The aim is to find, among 10 films that contain phosphorus, a crystal whose ionisation energy is 5.47 eV to within 0.04 eV. Candidates were calculated one after another using PBEsol in VASP. Before these calculations, all structures were relaxed with PBE.

The following table lists the band gap of each candidate, taken from earlier calculations.

| candidate | crystal structure | film | band gap (eV) |
|---|---|---|---|
| CaCuP(11-20) | P6_3/mmc | 8.1 Å | 0.724 |
| Ga2PN(11-20) | P3m1 | 7.1 Å | 1.004 |
| AlP(110) | zinc blende | 15.6 Å | 1.164 |
| ZnSiAsP(11-20) | R3m | 3.9 Å | 0.481 |
| Al2In3P5(11-20) | R3m | 8.2 Å | 1.420 |
| InP(10-10) | wurtzite | 14.6 Å | 0.786 |
| AlIn3P4(010) | Cm | 10.3 Å | 1.089 |
| In5Sb3P2(110) | – | 12 Å, P at the surface | 0.249 |
| Ga2AsP(11-20) | P3m1 | 5.9 Å | 0.903 |
| AlPO4(001) | P2_1 | 9.0 Å | 3.679 |

Earlier results for films that contain phosphorus show that those with a larger band gap mostly have a higher ionisation energy. This tendency guides the choice of the next candidate.

The first candidate is In5Sb3P2(110), whose ionisation energy comes out as 4.77 eV. As the result falls short of the target, the search moves to a larger band gap. The next candidate, Ga2AsP(11-20) (0.903 eV), yields 5.48 eV. With 5.48 eV, Ga2AsP(11-20) reaches the target of 5.47 eV after two runs.